**Finding the share of Te replaced by Se that gives CdTe (zinc blende) a wanted volume per atom**

The task: find the share of Te replaced by Se at which CdTe (zinc blende) has a volume per atom of 31.4 Å³, to within 0.3 Å³. Each run is a PET-OMat-S+D3(BJ) calculation in UPET. The choice is limited to 0, 25, 50, 75 and 100 %, the only settings at which runs can be made.

Start with 25 %: the result is 33.2 Å³. The value is too high. With only one run we cannot yet tell which direction lowers it, so a second run follows at 0 %: 34.7 Å³. From the last two runs, a linear estimate puts the target at about 55 %. At 50 %, the nearest available setting, the result is 31.6 Å³. The search is done: 50 % gives 31.6 Å³, close enough to 31.4 Å³. It took three runs.

The following table summarises each run in the order of calculation.

```
share replaced (%),volume per atom (Å³)
25,33.2
0,34.7
50,31.6
```